The aim is to find, among 15 crystals that contain arsenic, a crystal whose transverse speed of sound is 2.67 km/s to within 0.06 km/s. Candidates are calculated one after another using PBEsol in the unnamed code.

Previous calculations give the following volumes per atom for the candidates.

```
candidate      structure  volume per atom (Å³)
Mo6As5P            P-62m                  15.5
Ga2In2Sb3As         Pmm2                  29.9
Al3As2P           Cmc2_1                  22.0
Ga6Sb3AsP2          Pmm2                  24.5
Ga2In3As3P2          R3m                  24.9
AlGaIn4As6            Cm                  26.2
Ti2AsC              R-3m                  13.1
Al5AsP4              I-4                  20.9
Al2GaIn2As5          R3m                  24.9
Cd2Si2AsP3            C2                  21.5
Zn3CdAs8            C222                  21.7
GaInAsN           Pmc2_1                  18.5
InAs         zinc blende                  28.2
GaIn3As2P2         P-4m2                  25.3
AlGa2In3As6         P31m                  25.4
```

The selection is guided by a trend seen in earlier results for crystals that contain arsenic: those with a larger volume per atom tend to have a lower transverse speed of sound.

1. Calculation begins with Ga2In3As3P2, which gives 2.53 km/s.
2. The result is too low, so a crystal with a smaller volume per atom is taken next: Ga6Sb3AsP2, with a volume per atom of 24.5 Å³. It gives 2.69 km/s.

This crystal therefore meets the requirement, and the search concludes after two runs.